The question here is which of 12 crystals of space group P-6m2 has an effective electron mass of 0.46 mₑ, within 0.02 mₑ. We calculate the effective electron mass one candidate at a time, with r2SCAN+D3(BJ) in GPAW 26.7.0.

Earlier calculations give the band gap of all candidates, collected in the following table.

\begin{tabular}{lr}
\hline
candidate & band gap (eV) \\
\hline
GaTlS2 & 0.736 \\
AlInTe2 & 1.012 \\
GaSe & 1.452 \\
CaPbO2 & 1.776 \\
InSe & 0.819 \\
Al4PN3 & 1.608 \\
AlSe & 1.551 \\
GaInS2 & 1.526 \\
In2SeS & 0.980 \\
GeSiC2 & 1.794 \\
In4Se3S & 0.939 \\
WMoSe4 & 0.998 \\
\hline
\end{tabular}

Among crystals of space group P-6m2, a larger band gap has mostly gone with a larger effective electron mass in earlier results, and the search uses this to choose candidates.

We start with Al4PN3, which gives 0.26 mₑ.

We need to go up, so we try GeSiC2, whose band gap of 1.794 eV is larger. The calculation gives 0.45 mₑ.

That matches 0.46 mₑ within the tolerance, so this crystal is the one, found after two runs.